Calculations with SevenNet-l3i5+D3(BJ) in SevenNet are used to establish the share of Cl replaced by Br that gives YTaCl8 (P2) a lattice parameter c of 6.32 Å, to within 0.01 Å. No settings other than 0, 37.5, 50, 87.5 and 100 % are available for runs.

The initial run is carried out at 87.5 % and gives 6.53 Å. This is too high. Since one run does not show which direction to take, a second run is made at 100 %, giving 6.58 Å. From a straight line through the two latest points, the target is expected at about 35 %. A run at 37.5 %, the nearest possible setting, gives 6.37 Å. The result moved toward the target without reaching it. Continuing to 0 % gives 6.32 Å. With this result inside the tolerance, the search is complete after four runs.